To see where the lattice parameter a of Al3GaSb3P (Amm2) comes to 4.27 Å within 0.01 Å, I varied the share of Sb replaced by As and calculated each case with PBE in VASP. Runs are possible only at 0, 33.3, 66.7 and 100 %.

My first run, at 66.7 %, gave 4.10 Å. This was too low. To see which way the value moves, I ran 100 % as well and got 4.02 Å. The last step went the wrong way, so I tried 33.3 % on the other side. It gave 4.19 Å. A linear estimate from the two latest runs gives about 2 %. The nearest available setting is 0 %, and there the result was 4.27 Å. This is close enough to 4.27 Å, and the search ended with that run.